## Biaxial strain in the (110) plane required for a specified volume per atom in V (bcc)

Target: a volume per atom of 13.401 Å³ for V (bcc), tolerance 0.004 Å³. Variable: biaxial strain in the (110) plane. Calculations: optB88-vdW in CP2K 2026.2. Runs are available only at the following settings: -0.75, 0, +0.75 and +1.5 %.

The search starts at 0 %, which gives 13.348 Å³. Status: too low. Because stretching a crystal usually gives it more volume, the search moves to +1.5 %, which yields 13.410 Å³. With the target between the results at 0 % and +1.5 %, the intermediate setting +0.75 % is run next and gives 13.389 Å³. The results for the adjacent settings +0.75 % and +1.5 % enclose 13.401 Å³, yet each lies outside the tolerance. The closest result belongs to +1.5 % and amounts to 13.410 Å³. Joining the two results by a straight line gives an estimate of about +1.18 % for the target.

Runs described above, in the order in which they were made:

| strain (%) | volume per atom (Å³) |
|---|---|
| 0 | 13.348 |
| 1.5 | 13.410 |
| 0.75 | 13.389 |